Let's find which of 10 crystals that contain germanium reaches a maximum zone-centre phonon frequency without LO shift of 329 cm⁻¹, within 20 cm⁻¹. The maximum zone-centre phonon frequency without LO shift of each candidate comes from PBEsol in the unnamed code, one at a time.

What we already know for every candidate is the mean atomic mass, listed here.

| candidate | structure | mean atomic mass (u) |
|---|---|---|
| HfTaV2Ge2 | P4mm | 101.1 |
| Hf2CoCuGe2 | R3m | 104.1 |
| GeSnSe4 | P-42_1m | 84.5 |
| WSiGe | P4/nmm | 94.9 |
| NaZnGe | P4/nmm | 53.7 |
| BeAg2GeS4 | I-4 | 53.2 |
| Si2GeC | P-4m2 | 35.2 |
| Hf2SiGeO8 | I-4m2 | 48.8 |
| Hf3GeO8 | Immm | 61.3 |
| HfCo4Ge6 | I-42m | 77.3 |

Among crystals that contain germanium, a higher mean atomic mass has mostly gone with a lower maximum zone-centre phonon frequency without LO shift in earlier results, so we can use the mean atomic mass as a guide.

The first candidate is BeAg2GeS4, which gives 526 cm⁻¹. The value is above the target, so we move to HfCo4Ge6, with its higher mean atomic mass of 77.3 u. It gives 340 cm⁻¹. So this crystal is the match, and the search ends after two runs.